Target: an electron affinity of 7.461 eV, within 0.100 eV, among 12 films with (100) faces that contain oxygen. Method: PBE in VASP, one candidate per run. Structural relaxation was not part of these runs. It had been done before, with PBEsol. Earlier calculations give the band gap for every candidate, as the following table shows.

| candidate | crystal structure | film | band gap (eV) |
|---|---|---|---|
| TaNO(100) | C2/m | 18.7 Å | 2.223 |
| Ti2CO2(100) | I-4m2 | 9.8 Å | 0.194 |
| SrCaO4(100) | I422 | 7.3 Å | 2.286 |
| AlInO3(100) | C2/m | 6.3 Å | 2.647 |
| GeSnO4(100) | P-42_1m | 9.2 Å | 1.683 |
| PbO2(100) | Pbcn | 10.1 Å | 0.203 |
| SrTiO3(100) | I4/mcm | 11.0 Å | 2.555 |
| SiGeO4(100) | Pmn2_1 | 8.4 Å | 1.120 |
| HfMoO5(100) | Pmn2_1 | 9.6 Å | 1.497 |
| Zr2SO3(100) | – | 10 Å, S at the surface | 1.416 |
| TiSiO4(100) | Cmmm | 6.2 Å | 3.167 |
| HfSiO4(100) | Pmn2_1 | 8.9 Å | 3.092 |

A guide for the search comes from earlier results for films with (100) faces that contain oxygen. Within this group, a larger band gap mostly goes with a smaller electron affinity.

The first run is for AlInO3(100) and gives 4.085 eV.

The result lies below the target, which points to a smaller band gap. The next candidate is PbO2(100), with 0.203 eV, and it gives 7.515 eV.

The result matches the target of 7.461 eV within the tolerance, and this crystal is the one sought. The search ends after two runs.